### Biaxial strain in the (001) plane required for a target mean nearest-neighbour distance in Ti5Se4 (I4/m)

For Ti5Se4 (I4/m), runs with r2SCAN in the unnamed code were used to locate the biaxial strain in the (001) plane that gives a mean nearest-neighbour distance of 2.5745 Å ± 0.0010 Å. Results exist for the settings -1.5, -0.75, 0, +0.75 and +1.5 % only. Intermediate settings were not computed.

The search begins at +1.5 %, where the result is 2.6032 Å.

As stretching a crystal usually moves its atoms apart, and the value obtained so far was too high, the search continued with 0 %. The result was 2.5995 Å.

Continuing in the same direction, the calculation at -0.75 % gives 2.5892 Å.

From the last two points, a linear estimate puts the target at roughly -1.82 %. The nearest setting is -1.5 %, where the result is 2.5752 Å.

This value lies within the tolerance of the target, and the search stops after four runs.